# Finding the isotropic strain that gives BaZrO3 (cubic perovskite) the pressure we want

For BaZrO3 (cubic perovskite), we look for the isotropic strain that brings the pressure to −2.52 GPa, within 0.40 GPa. Each run uses PBE in the unnamed code. Here the calculations cover +0.6, +1.2, +1.8, +2.4 and +3 % and no other settings.

We start at +3 % and get −10.90 GPa. Right now we are too low. Here the physics helps: compressing the lattice raises the pressure. That points us to +2.4 %, which gives −9.09 GPa. A straight line through our last two results says about +0.22 %. We pick +0.6 %, the setting nearest to it, and get −2.57 GPa. This one lands close enough to −2.52 GPa, inside the tolerance, and the search ends.